# Search over biaxial strain in the (11-20) plane for a wanted minimum direct gap of CuCN (P6mm)

At which biaxial strain in the (11-20) plane does the minimum direct gap of CuCN (P6mm) come to 1.81 eV, within 0.01 eV? Calculations with r2SCAN, run in GPAW, are used to settle this. Calculations are limited to a fixed set of settings, namely -1.2, 0, +1.2 and +2.4 %.

At 0 %, the starting point, the result is 1.77 eV. The value lies below the target. Since one run alone does not reveal the direction, a second run is made at +1.2 %, which gives 1.81 eV. At +1.2 %, the value of 1.81 eV satisfies the target, so the search stops here after two runs.